To identify the strain along [0001] under uniaxial stress giving a minimum direct gap of 0.458 eV (tolerance 0.010 eV) for CdHgTeS (P3m1), we performed HSE06 calculations in VASP 6.6.1 at several settings. The crystal structures had previously been relaxed with PBEsol. Runs are available at -1.2, 0, +1.2 and +2.4 % and at no other settings.

The first run, at +2.4 %, gives 0.251 eV. An undershoot at the very first run, which used the outermost setting, leaves a single direction open. Moving one step in that direction, to 0 %, gives 0.394 eV. The last two values, joined by a straight line, point to about −1.1 %. Since −1.2 % is the closest available setting, it was used next and gives 0.458 eV. With the target of 0.458 eV now matched within the tolerance, the search ends after three runs.

The runs discussed in this section are tabulated below in order of execution.

\begin{tabular}{lr}
\hline
strain (\%) & minimum direct gap (eV) \\
\hline
2.4 & 0.251 \\
0 & 0.394 \\
-1.2 & 0.458 \\
\hline
\end{tabular}